Calculations with PBE+D3(BJ) in VASP locate the biaxial strain in the (100) plane that brings the density of TaPt4S10 (C2/m) to 7.884 g/cm³, within 0.010 g/cm³. Results are available solely for -3, -2, -1 and 0 %.

A first calculation at -2 % yields 7.961 g/cm³. The result is too high, and because stretching a crystal usually lowers its density, the correction points toward 0 %. The run there gives 7.791 g/cm³. By a straight line through the two latest runs, the target lies at about -1.1 %, so -1 % is next, giving 7.878 g/cm³. The result matches the target of 7.884 g/cm³ within the tolerance, so the search ends after three runs.

The table below gives every run in sequence.

| strain (%) | density (g/cm³) |
|---|---|
| -2 | 7.961 |
| 0 | 7.791 |
| -1 | 7.878 |